### Crystals that contain oxygen: screening for a target band gap

This report follows a search among 12 crystals that contain oxygen. The target is a band gap of 2.61 eV within 0.10 eV, and we calculate each candidate with PBEsol in GPAW.

The candidates and their formation energies, known from earlier calculations, appear in the table.

| candidate | formation energy (eV/atom) |
|---|---|
| LaAlBi2O6 (R3) | -2.1314 |
| CrWMo2O12 (P1) | -1.8997 |
| Zr3SiO4 (Imm2) | -2.2239 |
| Zn3CdO4 (P-43m) | -1.3213 |
| Ba3Nb2PbO9 (P6_3/mmc) | -2.6901 |
| Sr2CuTeO6 (Fm-3m) | -1.8706 |
| Cu2SeSO8 (Amm2) | -0.8235 |
| K2WSnO6 (P4/mmm) | -1.9763 |
| Ba2H3NO6 (P-62m) | -1.6251 |
| Fe2O3 (R-3c) | -1.2478 |
| CaHfMoO6 (P312) | -2.7681 |
| Sc2O3 (R-3) | -3.5574 |

Earlier results for crystals that contain oxygen show that those with a higher formation energy mostly have a smaller band gap, and this guides the choice. The first candidate is Sr2CuTeO6, and its band gap comes out at 0.00 eV. To bring the value up, we take CaHfMoO6, a crystal with a lower formation energy of -2.7681 eV/atom. The result is 2.61 eV. This is the crystal in question, and the search ends after two runs.